## Screening crystals that contain cadmium for a target band gap

Among 11 crystals that contain cadmium, which one has a band gap of 2.81 eV, to within 0.07 eV? Candidates are calculated one after the other with LDA in GPAW. The crystal structures used in these calculations had previously been relaxed with PBE.

The table below gives the known mean atomic mass of every candidate.

```
candidate          mean atomic mass (u)
CdSO4 (Pmn2_1)                       35
CdGeSbN (P3m1)                       80
Cd6Se5S (P3m1)                       92
ZnGa4CdO8 (F-43m)                    42
CaCdAsBr (Pmm2)                      77
Cd3Sn2PbS6 (Pm)                      81
Zn3CdTeSe3 (Pmm2)                    84
Cd2HgSe2S (I-4m2)                   103
ZnCd2S3 (Imm2)                       64
ZnCdHg3Te4Se (Cm)                   137
CdAs2O6 (P-31m)                      40
```

Earlier results for crystals that contain cadmium show that those with a higher mean atomic mass mostly have a smaller band gap. This relation is used to guide the choice of candidates.

The first candidate is ZnGa4CdO8, whose band gap comes out as 1.73 eV. The value lies below the target. The search therefore moves to CdSO4, whose mean atomic mass of 35 u is lower, and obtains 2.84 eV. With this result the search is complete after two runs. The crystal matches 2.81 eV within the tolerance.